**Finding the biaxial strain in the (10-10) plane that gives La3In (P6_3/mmc) a chosen density**

We want to find the biaxial strain in the (10-10) plane at which La3In (P6_3/mmc) has a density of 7.34 g/cm³, give or take 0.01 g/cm³. To do so, we run calculations with PBEsol in VASP. The calculations can only be carried out at a fixed set of settings, namely -3.6, -2.4, -1.2 and 0 %.

We begin at 0 %, which gives 7.16 g/cm³. It is known that stretching a crystal usually lowers its density. Because the result obtained so far is too low, the next run uses −2.4 %, and it yields 7.34 g/cm³. The target of 7.34 g/cm³ has now been reached closely enough, and the search finishes after two runs.